## Among crystals of space group C2/m: finding a crystal with a given formation energy

The question was which of 8 crystals of space group C2/m had a formation energy of -2.221 eV/atom, within 0.060 eV/atom. We calculated the formation energy one candidate at a time, with PBE in VASP. Earlier work had computed the volume per atom for all candidates. The values follow.

```
candidate,volume per atom (Å³)
Mg4ZnSe5,20.585
Sb4Te5Se,33.374
Zr3HfC4,12.932
LuMnAg2O4,14.145
Sc5InN6,11.787
WSi3O8,8.931
TaMoAs3,18.323
CoNiRuGe6,16.162
```

We relied on a trend seen in crystals of space group C2/m. Where the volume per atom was larger, the formation energy was mostly higher too. The next candidate was picked on that basis.

The search began with Sb4Te5Se, which gave -0.154 eV/atom. The result was above the target. We chose Zr3HfC4, whose volume per atom was smaller at 12.932 Å³. It gave -0.945 eV/atom. Too high. The next candidate needed a smaller volume per atom. WSi3O8 had 8.931 Å³ and gave -2.235 eV/atom. This was the one. It met the target of -2.221 eV/atom, and the search ended after three runs.